Which pressure gives GePb3C2 (Cmc2_1) a lattice parameter c of 6.099 Å, within 0.010 Å? Runs with PBEsol in CP2K 2026.2 settle this. We may carry out runs at 0, 2, 4 and 8 GPa and at no intermediate or additional settings.

The first run, at 4 GPa, gives 5.978 Å.

The value so far is too low. Since pressure usually shortens the lattice parameters, the next setting to try is 2 GPa, which gives 6.038 Å.

A straight line through the two latest results meets the target near 0.0 GPa, so the next run is at 0 GPa: 6.103 Å.

This falls within the tolerance, which ends the search.